## Search over biaxial strain in the (0001) plane for a target mean nearest-neighbour distance of SiGe2Pb (P3m1)

Calculations with PET-OMAD-S in UPET 0.3.1 were used to find the biaxial strain in the (0001) plane giving SiGe2Pb (P3m1) a mean nearest-neighbour distance of 2.508 Å, within 0.001 Å. Only the settings -1.6, -0.8, 0, +0.8 and +1.6 % were available for the runs.

The run at 0 % came first and gave 2.514 Å.

The next setting, -1.6 %, was chosen on the side indicated by the fact that stretching a crystal usually moves its atoms apart, as the value so far was too high. It gave 2.508 Å. With this the target was reached within the tolerance. The search took two runs in total.